**ScNbO4 (P-4m2): finding the pressure that gives the wanted minimum direct gap**

We look for the pressure at which the minimum direct gap of ScNbO4 (P-4m2) reaches 2.247 eV, within 0.005 eV, and answer this with PBE+SOC calculations in GPAW 26.7.0. We relax the crystal structures with PBEsol before these calculations. We restrict the search to 0, 3, 6 and 12 GPa, since the setup allows runs at these settings only.

At 0 GPa, the first calculation yields 2.205 eV.
Because the first run starts at the end of the available range and falls short of the target, the search continues only on the remaining side. Setting 3 GPa follows and yields 2.232 eV.
The last two runs define a straight line that meets the target at roughly 4.7 GPa. We take 6 GPa, the nearest available setting, and obtain 2.256 eV.
The search ends without a match. Settings 3 GPa and 6 GPa are neighbours and enclose 2.247 eV, yet both miss the tolerance. Of the two, 6 GPa gives the closer value, 2.256 eV, and a linear estimate places the target near 4.9 GPa.